We want to know the pressure for which the density of Sc3InB (Pm-3m) comes to 4.63 g/cm³ within 0.05 g/cm³. Calculations with r2SCAN, carried out in VASP 6.6.1, will tell us. The set of possible settings is fixed: runs can be made at 0, 3, 6 and 12 GPa, but not at any other value.

We begin with a run at 0 GPa, which gives 4.20 g/cm³. Since the value is too low and pressure raises the density, there is no need to test settings on the other side. The next run, at 6 GPa, produces 4.48 g/cm³. The linear estimate based on the last two runs is about 9.2 GPa. Since 12 GPa is the nearest setting we have, we run there and find 4.72 g/cm³. Although the target of 4.63 g/cm³ lies between the results for 6 GPa and 12 GPa, which are neighbours among the available settings, neither result is close enough to count. The best we can report is 12 GPa, giving 4.72 g/cm³. Interpolating linearly between the two results suggests that the target would be reached at about 9.7 GPa.

The runs discussed so far are summarised below, in the sequence in which they were performed.

| pressure (GPa) | density (g/cm³) |
|---|---|
| 0 | 4.20 |
| 6 | 4.48 |
| 12 | 4.72 |